# Searching crystals of four elements for a given formation energy

We search 11 crystals of four elements for a formation energy of -0.661 eV/atom, within 0.100 eV/atom. The calculations use PBEsol in Quantum ESPRESSO 7.5. One candidate is done at a time. Each candidate has a known mean nearest-neighbour distance from earlier work. The values are these:

| candidate | structure | mean nearest-neighbour distance (Å) |
|---|---|---|
| Mg2ZnCdO4 | R-3m | 2.150 |
| Ti3Ta2NbC6 | P2/m | 2.161 |
| V2GaAgO6 | P4/mmm | 2.021 |
| ZrTiTaSi6 | P2 | 2.580 |
| CaPb3Se2S2 | R-3m | 2.949 |
| ZrHfTi2O8 | C222 | 1.978 |
| AlGa3As3N | Pmm2 | 2.275 |
| Ti2NbMoO8 | C2/m | 1.970 |
| ZnCdAsI | R3m | 2.526 |
| Ba2MgB2O6 | R-3m | 1.700 |
| Ti2CdSnO6 | R3 | 1.963 |

Earlier results for crystals of four elements show a trend. Those with a larger mean nearest-neighbour distance mostly have a higher formation energy. This guides the choice. First candidate: Ti2NbMoO8, giving -2.698 eV/atom. The value falls short. The choice moves to a larger mean nearest-neighbour distance: ZrTiTaSi6, at 2.580 Å. It gives -0.623 eV/atom. This is the crystal that was sought.